### PbTiO3 (P4mm): finding the biaxial strain in the (100) plane that gives the wanted density

At what biaxial strain in the (100) plane does the density of PbTiO3 (P4mm) reach 8.05 g/cm³, within 0.02 g/cm³? We answer this with WC calculations in SIESTA. Only a fixed set of settings can be run: 0, +1.2, +2.4 and +3.6 %.

First run: at 0 %, we get 8.18 g/cm³.

With the value too high, we look to what we know: stretching a crystal usually lowers its density. This points to +2.4 %, which gives 7.93 g/cm³.

The linear estimate from the last two runs is about +1.2 %. The nearest setting is +1.2 %. There we get 8.05 g/cm³.

This is close enough to the target of 8.05 g/cm³, and we stop after three runs.